Which of 14 films that contain oxygen has an electron affinity of 3.49 eV, within 0.20 eV? The electron affinity is calculated with PBEsol in VASP 6.6.1, one candidate at a time. Prior to these calculations, all structures were relaxed using PBE.

The band gap of each candidate is known from earlier calculations and is listed in the following table.

\begin{tabular}{lrrr}
\hline
candidate & crystal structure & film & band gap (eV) \\
\hline
AlInCdO4(11-20) & R3m & 8.4 Å & 1.104 \\
ZrO2(100) & Pca2\_1 & 8.0 Å & 3.701 \\
AlHO2(110) & Pnma & 4.1 Å & 3.923 \\
Mg3Zn4Cd2O9(010) & – & 15 Å, Cd at the surface & 0.838 \\
Y2HfO5(001) & Cmcm & 10.9 Å & 3.144 \\
Si2SnO6(001) & C2/c & 10.2 Å & 1.366 \\
SiO2(0001) & P3\_121 & 7.3 Å & 3.494 \\
MgV2O6(010) & C2/m & 6.9 Å & 2.789 \\
GeO2(0001) & – & 10 Å, O at the surface & 3.229 \\
Al2O3(0001) & R-3c & 6.6 Å & 4.912 \\
SnO2(100) & rutile & 7.2 Å & 1.546 \\
Si2N2O(010) & Cmc2\_1 & 5.5 Å & 2.510 \\
Cd2As2O7(110) & C2/m & 16.7 Å & 1.625 \\
ScAl2InO6(001) & P2\_1/c & 10.3 Å & 1.702 \\
\hline
\end{tabular}

Among films that contain oxygen, those with a larger band gap have mostly been found to have a smaller electron affinity. The choice is guided accordingly.

1. The first candidate is Si2SnO6(001), and its electron affinity comes out as 5.95 eV.
2. Too high a value calls for a larger band gap, and SiO2(0001), with 3.494 eV, is calculated next, yielding 4.96 eV.
3. Since the result is too high, a larger band gap is required. The candidate Al2O3(0001) (4.912 eV) gives 1.99 eV.
4. By a straight line through the last two points, the target lies near a band gap of 4.196 eV. AlHO2(110), with 3.923 eV, comes closest and gives 2.71 eV.
5. Since the result is too low, a smaller band gap is required. The candidate ZrO2(100) (3.701 eV) gives 3.47 eV.

ZrO2(100) meets the target with 3.47 eV, after five runs.